Looking through films that contain lithium for the required surface energy

The question is which of 13 films that contain lithium has a surface energy of 0.32 J/m², within 0.03 J/m². I answer it by calculating the candidates one after another with MACE-MPA-0 in MACE.

Earlier calculations already provide the mean nearest-neighbour distance of each candidate. I list these values here.

```
candidate        crystal structure    film  mean nearest-neighbour distance (Å)
LiAg2Ge(110)               Heusler   4.5 Å                                 2.74
Li2ZrO3(010)                  C2/c  13.6 Å                                 2.04
Li2AuP(0001)              P6_3/mmc   7.7 Å                                 2.54
LiHg3(0001)               P6_3/mmc   4.8 Å                                 3.10
Li2ZnSi3(11-20)               P3m1   8.1 Å                                 2.48
Li2ScBiS4(010)                C2/m   3.8 Å                                 2.40
LiGaAsI(11-20)                 R3m   6.2 Å                                 2.53
Li3Mg2(100)                   C2/m  14.4 Å                                 2.94
Li2GaRh(110)                 F-43m   4.2 Å                                 2.53
Li2CrO3(001)                  C2/c   9.3 Å                                 1.83
LiBiO3(11-20)                 R-3c   8.2 Å                                 1.99
CaLi2SiO4(100)               I-42m  12.6 Å                                 1.82
LiFeAs(100)                 P4/nmm   7.6 Å                                 2.44
```

Earlier results for films that contain lithium indicate that the surface energy tends to be lower when the mean nearest-neighbour distance is larger, so I chose candidates with this in mind.

First I calculated Li3Mg2(100), and the surface energy is 0.70 J/m². Above target, so the next candidate is LiHg3(0001), with a larger mean nearest-neighbour distance of 3.10 Å. It gives 0.31 J/m². I therefore ended the search here, since this is the crystal I set out to find.